We search 12 crystals of space group P3m1 that contain copper for a density of 6.7 g/cm³, within 0.2 g/cm³, and calculate the density for one candidate at a time with PBE in GPAW. We already know the mean atomic mass of all candidates, as the following table shows.

| candidate | mean atomic mass (u) |
|---|---|
| Cu9AuSn2 | 83.9 |
| InCuPd | 94.9 |
| InCuAuPd | 120.4 |
| In3NiCu | 93.3 |
| NiCuRu | 74.4 |
| CuAg2Br2Cl | 79.1 |
| AlCoCu | 49.8 |
| Cu2BrCl | 60.6 |
| CuAgSnBi | 124.8 |
| InCuSe2 | 84.1 |
| InCuAuSn | 123.5 |
| In3CuAg2Au9 | 159.8 |

To choose the next candidate, I rely on earlier results for crystals of space group P3m1 that contain copper: those with a higher mean atomic mass mostly have a higher density.

1. We start with Cu9AuSn2, whose density comes out at 9.1 g/cm³.
2. Since the last value is too high, the next candidate is AlCoCu, with a lower mean atomic mass of 49.8 u. We obtain 6.6 g/cm³.

That is close enough to 6.7 g/cm³, and the search ends with this crystal.